**Searching crystals that contain platinum for a target formation energy**

Using PBE+U in VASP, we calculate the formation energy of 16 crystals that contain platinum one after another until one reaches −0.94 eV/atom within 0.06 eV/atom. The table below lists the mean atomic mass of each candidate, which is known beforehand.

| candidate | mean atomic mass (u) |
|---|---|
| GdPtSi2 (Immm) | 102 |
| Gd4PdPt15 (P4/mmm) | 183 |
| Sr4Gd2Pt6O13 (Fmmm) | 82 |
| FePtGe2O6 (Cmmm) | 49 |
| EuCdPt (Pnma) | 153 |
| EuPt2Se3 (P4_12_12) | 130 |
| Ni3PtBi2O8 (P-1) | 66 |
| Rb3VPtO4 (Cmcm) | 63 |
| MgMnPtO4 (Imma) | 48 |
| Gd2Al6PtSi4 (R-3m) | 60 |
| EuIn2Tl2Pt4 (P6_3/mmc) | 175 |
| Gd3Al2Pt2 (Pbcm) | 131 |
| La3EuPt5As8 (Amm2) | 126 |
| GdIn7Pt2 (I4/mmm) | 135 |
| Li2MnPtF7 (Imma) | 36 |
| Eu2InPt2 (C2/c) | 162 |

In earlier results for crystals that contain platinum, the formation energy is mostly higher where the mean atomic mass is higher. This guides which candidate we examine next. Starting with Eu2InPt2, we find a formation energy of −0.84 eV/atom. This is too high, so we turn to a crystal with a lower mean atomic mass: EuCdPt, with 153 u, gives −0.70 eV/atom. Here EuCdPt breaks the expected trend, ending further from the target, and mean atomic mass therefore cannot decide alone. The search continues. Since the result is too high, the next candidate has a lower mean atomic mass. For GdIn7Pt2 (135 u), we obtain −0.47 eV/atom. The result for GdIn7Pt2 moves away from the target, against the rule of thumb, so mean atomic mass alone does not determine the outcome. We continue the search. Being above the target, this points to a crystal with a lower mean atomic mass, and GdPtSi2, at 102 u, yields −0.96 eV/atom. This crystal therefore matches the target of −0.94 eV/atom, and the search stops after four runs.